At which shear strain between [001] and [110] does the minimum direct gap of Mg4Se3S (Pm-3m) come to 4.02 eV? We accept results within 0.01 eV. The calculations use GLLB-SC in GPAW. The relaxation of the structures was done beforehand, with PBE. Only the following settings are possible for the runs: 0, +1.2, +2.4 and +3.6 %.

At +3.6 %, the first run gives 3.84 eV. The search started at one end of the range, and the result was too low. That leaves only the settings on one side. I chose +2.4 % for the next run. The result was 3.93 eV. A linear estimate from the last two runs gives about +1.2 %. The closest setting we have is +1.2 %. The run there gives 4.02 eV. This result is within the tolerance. The search took three runs in total.